Out of 13 crystals that contain magnesium, the aim was to find one with an effective hole mass of 0.72 mₑ, allowing 0.05 mₑ. Candidates were calculated one after another with PBE in VASP 6.6.1.

From earlier calculations, the band gap was available for all candidates, as shown here.

```
candidate           band gap (eV)
Mg3Zn5Te8 (Pm)               1.42
MgSiN2 (Pna2_1)              3.99
Mg3Cd5Te8 (Amm2)             1.15
MgZnSi2N4 (Pc)               3.37
Ba2MgBr6 (P-3m1)             2.66
CaMgCdS3 (P-62m)             1.59
Mg5ZnHg2Se4S4 (P1)           1.37
SrMg2SnH8 (P-3m1)            1.16
Mg3Cd5Te8 (Pm)               1.13
Mg4Cu4AsP3 (P-43m)           0.52
Mg2AsF (R3m)                 1.01
Mg3SnPb2Se6 (C2/m)           0.66
MgCd3HgTe5 (Imm2)            0.50
```

The choice was guided by earlier results for crystals that contain magnesium: among them, a larger band gap mostly came with a larger effective hole mass.

The search started with MgSiN2. Its effective hole mass was 1.45 mₑ.

Being too high, the result led to the choice of MgZnSi2N4, a crystal with a smaller band gap of 3.37 eV, which yielded 1.15 mₑ.

The linear estimate from the last two runs was a band gap of about 2.48 eV. Among the crystals left, Ba2MgBr6, at 2.66 eV, was nearest, and its calculation gave 3.59 mₑ.

The result for Ba2MgBr6 moved away from the target, against the rule of thumb, so band gap was not all that counted. The search went on. Since the last result was too high, a candidate with a smaller band gap was taken. For Mg4Cu4AsP3 (0.52 eV), 0.17 mₑ was obtained.

Drawing a straight line through the last two results, we estimated that the target lay at a band gap of about 0.86 eV. The closest remaining candidate was Mg2AsF (1.01 eV), which gave 0.29 mₑ.

The last value fell short of the target, so CaMgCdS3, with its larger band gap of 1.59 eV, was calculated next, giving 0.71 mₑ.

The result was within the tolerance of the target, which identified this crystal as the one sought.